# Search over biaxial strain in the (001) plane for a target density in GaAlSb2 (P-4m2)

Calculations with PBE in VASP are used to find the biaxial strain in the (001) plane at which the density of GaAlSb2 (P-4m2) equals 4.80 g/cm³ to within 0.01 g/cm³. Runs can only be made at the following settings: -3, -2, -1 and 0 %.

The initial calculation is made at 0 % and returns 4.69 g/cm³.

Status: the value is too low. It is known that stretching a crystal usually lowers its density. Setting -2 % lies on the side this indicates, and its result is 4.80 g/cm³.

The search ends here, since the result is close enough to the target. Total: two runs.